Question: which of 14 crystals that contain lanthanum has a density of states near the Fermi level of 0.34 states/eV per atom, within 0.04 states/eV per atom? The density of states near the Fermi level is calculated with optB88-vdW in SIESTA 5.4.2, one candidate at a time. The atomic positions and cells were relaxed with PBEsol before this step. Known beforehand: the mean atomic mass of every candidate.

```
candidate    structure  mean atomic mass (u)
La2MnSiO6       P4/mmm                  45.7
SrLaFe2O6       P4/mmm                  43.4
SrLa           WC type                 113.3
NaLaRu2O6       P4/mmm                  46.0
La2AuIrSi2        Imm2                 120.5
La2AgSi2Pb        Imm2                 108.2
LaNiC2            Amm2                  55.4
La2InSi2Pb        Imm2                 109.3
La2HgSi2Pb        Imm2                 123.6
La2NiSiO6       P4/mmm                  46.1
La2ZnSi2Pb        Imm2                 101.1
La3Mg       Cu3Au type                 110.3
LaC2            I4/mmm                  54.3
LaGa2           P6/mmm                  92.8
```

Among crystals that contain lanthanum, earlier results link the two properties. When the mean atomic mass is higher, the density of states near the Fermi level is mostly higher. The choice follows this.

La3Mg is calculated first. It gives 1.26 states/eV per atom. Too high. Next comes a crystal with a lower mean atomic mass, SrLaFe2O6 (43.4 u). Result: 0.31 states/eV per atom. The tolerance is met, so this is the crystal we wanted.